The aim is to find, among 8 crystals of space group P6/mmm that contain germanium, one with a net spin moment per atom of 0.44 μB, within 0.03 μB. Candidates are calculated one after another with PBEsol in the unnamed plane-wave code. Earlier calculations give the volume per atom for each candidate, as listed below.

```
candidate,volume per atom (Å³)
HfFe6Ge6,12.9
Mn3CdGe2,15.7
MnIrGe2,15.8
MnCoGe2,13.9
Mn3Ge2Pb,15.8
Mn3Ge2Sn,15.4
GaCo3Ge2,13.4
VCo6Ge6,12.3
```

For crystals of space group P6/mmm that contain germanium, earlier results show that the net spin moment per atom is mostly larger where the volume per atom is larger. This helps in choosing which candidate to try. The first calculation, for Mn3Ge2Pb, gives 0.95 μB. The result is above the target. A crystal with a smaller volume per atom is next, MnCoGe2 at 13.9 Å³, and it gives 0.43 μB. This crystal is the one that was looked for, and the search ends after two runs.